To identify which of 8 crystals of space group Pmn2_1 that contain tin reaches a Debye temperature of 206 K, within 6 K, the candidates are calculated in turn with MACE-MPA-0 in MACE. The candidates are listed below together with their mean nearest-neighbour distance, taken from earlier calculations.

| candidate | mean nearest-neighbour distance (Å) |
|---|---|
| NiCuPdSn | 2.67 |
| ZrSiSnC | 2.19 |
| Li2ZnSnS4 | 2.39 |
| AgAuPdSn | 2.90 |
| NiCuAgSn | 2.68 |
| NiCuAuSn | 2.69 |
| CuAg2Sn | 2.87 |
| WSnO5 | 1.92 |

For crystals of space group Pmn2_1 that contain tin, a larger mean nearest-neighbour distance has mostly been found together with a lower Debye temperature. The next candidate is chosen on this basis. The first candidate is NiCuAgSn, for which a Debye temperature of 218 K is obtained. As the value is too high, NiCuAuSn is calculated next, its mean nearest-neighbour distance being larger at 2.69 Å. The result is 209 K. This crystal is therefore the one sought, and the search is ended.